Dependence of the strain normal to the plane of WMo3Te8 (Pm) on biaxial strain in the (001) plane

A search was made for the biaxial strain in the (001) plane that brought the strain normal to the plane of WMo3Te8 (Pm) to 3.23 %, within 0.30 %, using calculations with PBE+D3(BJ) in VASP. The calculations were restricted to -2, -1, +1 and +2 %, and no other settings were available.

The initial setting was -1 %, for which 1.30 % was obtained.

The current value was too low, and because a crystal that is stretched in a plane usually gets thinner across it, the search turned to the side this implied. At -2 % the result was 3.24 %. This value satisfied the tolerance set for the target, and the search finished after two runs in total.